Setting the strain along [0001] under uniaxial stress to obtain a given density for Ga5InAs6 (P3m1)

Using GFN1-xTB in tblite, we determine the strain along [0001] under uniaxial stress at which Ga5InAs6 (P3m1) attains a density of 5.26 g/cm³, to within 0.01 g/cm³. We compute this quantity only at -3, -2, -1 and 0 %.

The search begins at 0 %, which yields 5.21 g/cm³.

So far the value is too low. The known trend that stretching a crystal usually lowers its density points toward −2 %, and the run there produces 5.27 g/cm³.

This result lies within the tolerance, and the search ends.

By interpolation between the runs, the exact target of 5.26 g/cm³ corresponds to about −1.67 %.